Which strain along [100] under uniaxial stress brings Zn4TeSe2S (Pmm2) to the wanted mean nearest-neighbour distance

At which strain along [100] under uniaxial stress does Zn4TeSe2S (Pmm2) reach a mean nearest-neighbour distance of 2.4408 Å, within 0.0006 Å? I worked this out with vdW-DF-cx calculations in SIESTA 5.4.2. The setup allows runs at -2, -1, 0, +1 and +2 %, but not at any other setting.

Starting at +1 %, the calculation gave 2.4441 Å. With the current value too high, and given that stretching a crystal usually moves its atoms apart, the sensible next step was -1 %. It produced 2.4370 Å. A straight line through the last two runs reaches the target at about +0.1 %. The nearest setting available is 0 %, which gave 2.4408 Å. With that, the target of 2.4408 Å is met within the tolerance, and the search is done.